At which biaxial strain in the (001) plane does La2C3 (I-43d) have a volume per atom of 16.975 Å³? A deviation of up to 0.040 Å³ is accepted. The search uses PBE calculations run in the unnamed code. Runs are possible only at the following settings: -1.6, -0.8, 0, +0.8 and +1.6 %.

A first run at 0 % gives 17.166 Å³. The last result was too high. It follows from physics that stretching a crystal usually gives it more volume. The search accordingly proceeds to -0.8 %. The run gives 16.978 Å³. The setting -0.8 % gives 16.978 Å³. The target is met after two runs.